This workflow searches 13 crystals that contain niobium for a shear modulus of 129 GPa, accepting results within 4 GPa. Each candidate is calculated in turn with MACE-MPA-0 in MACE 0.3.16.

The candidates and their volume per atom, as found in earlier calculations, are as follows.

| candidate | volume per atom (Å³) |
|---|---|
| ZrHfNbPb3O9 (P3m1) | 14.786 |
| Ti2NbN3 (Cmcm) | 10.004 |
| HfNbC2 (P4/mmm) | 11.978 |
| Sc2NbO5 (Cmc2_1) | 13.429 |
| Nb2Cd3As4 (P-43m) | 24.754 |
| ZrNb2WN4 (Cm) | 11.131 |
| HfTiNbN3 (Imm2) | 10.818 |
| Zr2NbSiC4 (P3m1) | 14.552 |
| Nb3C2 (Pnma) | 12.531 |
| Ba3Nb2PbO9 (P-3m1) | 16.727 |
| Na2TaNbO6 (P4/m) | 12.377 |
| Nb3Si4Ge2C5 (Cm) | 12.683 |
| TaNb3AsP3 (Pmm2) | 16.002 |

Among crystals that contain niobium, a larger volume per atom has mostly gone with a lower shear modulus in earlier results. The search uses this to decide which candidate to try. The calculation for Nb3Si4Ge2C5, the first candidate, yields a shear modulus of 69 GPa. Too low. The next choice is Ti2NbN3, whose volume per atom of 10.004 Å³ is smaller, and it yields 130 GPa. The value is close enough to 129 GPa, so this is the crystal required.